The aim is to identify, among 10 crystals that contain aluminium, a crystal with a band gap within 0.1 eV of 3.3 eV. The band gap is obtained with WC in GPAW for a single candidate at a time. Structural relaxation preceded these calculations and was carried out with PBE.

The following table gives the mean atomic mass of every candidate, which is available beforehand:

```
candidate	mean atomic mass (u)
LuYAl2O6 (I-42m)	41.38
V4AlS8 (F-43m)	37.48
Sc4AlInN6 (Pmmm)	33.81
InAlN2 (Cm)	42.45
GaAl3N4 (Pmc2_1)	25.84
AlNiCuAu (F-43m)	86.55
LaTa2AlSe8 (C2)	96.63
AlInSbAs (R3m)	84.62
Sc4AlInN6 (C2)	33.81
Zn3Al2O6 (R3m)	31.46
```

The selection is guided by a trend found earlier for crystals that contain aluminium: those with a higher mean atomic mass tend to have a smaller band gap.

The search begins with InAlN2. Its band gap is calculated to be 1.1 eV. Being too low, this result points to a crystal with a lower mean atomic mass. The choice falls on GaAl3N4 (25.84 u), which yields 3.4 eV. Since this result is within the tolerance, the crystal in question is the one looked for.